### Adjusting biaxial strain in the (0001) plane to reach a target volume per atom for Si2GeSn (P3m1)

This search looks for the biaxial strain in the (0001) plane at which the volume per atom of Si2GeSn (P3m1) equals 23.6 Å³ within 0.1 Å³. Each run is a GFN1-xTB calculation in tblite 0.8.0. In this workflow I am limited to the settings -4.5, -3, -1.5 and 0 %.

The run at 0 % comes first and gives 24.8 Å³.
So far the result has been too high. Stretching a crystal usually gives it more volume, which is why I chose −3 % for the next run. The result was 24.0 Å³.
A straight line through the last two runs reaches the target at about −4.5 %. The nearest available setting is −4.5 %, which gives 23.6 Å³.
The value is within the tolerance, which completes the search in three runs.